This memo describes a search among 9 crystals of three elements for a crystal whose volume per atom is 30.22 Å³, within 0.50 Å³. Each candidate is calculated in turn with PET-OMAD-S in UPET. Below is a table of the candidates and their known mean atomic mass.

| candidate | mean atomic mass (u) |
|---|---|
| Ta2NbP3 (P-6m2) | 91 |
| Si7SnC8 (P3m1) | 26 |
| Hf3GeO8 (P-43m) | 61 |
| ZrTi4N5 (I4/m) | 35 |
| GaAgTe2 (Ima2) | 108 |
| ZrSn3O8 (R-3) | 48 |
| Si5SnC6 (R3) | 28 |
| La2TeO2 (I4/mmm) | 87 |
| ZnHgS2 (Cm) | 83 |

Since earlier results for crystals of three elements mostly pair a higher mean atomic mass with a larger volume per atom, the mean atomic mass of each candidate serves as a guide to its volume per atom.

1. A first calculation for Si7SnC8 gives a volume per atom of 11.01 Å³.
2. The result is below the target. We therefore move to a crystal with a higher mean atomic mass, namely GaAgTe2 (108 u), which gives 30.38 Å³.

The result lies within the tolerance, which makes this the crystal the search set out to find.